**Searching crystals that contain palladium for a given Fermi velocity**

Among 11 crystals that contain palladium, one is sought whose Fermi velocity is 2.71 ×10⁵ m/s, within 0.20 ×10⁵ m/s. Each candidate is calculated in turn, using PBE in the unnamed code. The following table collects known values. It lists the mean nearest-neighbour distance of each candidate, as found in earlier calculations.

```
candidate     structure  mean nearest-neighbour distance (Å)
Mn2ZnPd          P4/mmm                                2.664
Mg2AgPd          P4/mmm                                2.797
TiPdPt2            P4mm                                2.742
Cd2PdPt            C2/m                                2.830
PdPt2             P-3m1                                2.792
NiCuAgPd             Cm                                2.639
MnPd               R-3m                                2.698
PdPtSn2           P-3m1                                2.767
NiPd               C2/m                                2.548
Hf2Pd      antifluorite                                2.795
FeCoPd2           F-43m                                2.619
```

For crystals that contain palladium, a larger mean nearest-neighbour distance mostly goes with a higher Fermi velocity. The search uses this as a guide.

The first candidate is Mg2AgPd. Its Fermi velocity comes out as 9.58 ×10⁵ m/s. The value is too high. So the search moves to a smaller mean nearest-neighbour distance. The next candidate is NiPd (2.548 Å), which gives 2.33 ×10⁵ m/s. This falls short of the target. The next crystal, FeCoPd2, has a larger mean nearest-neighbour distance of 2.619 Å. Its result is 2.63 ×10⁵ m/s. The value is close enough to 2.71 ×10⁵ m/s. This crystal is therefore the answer.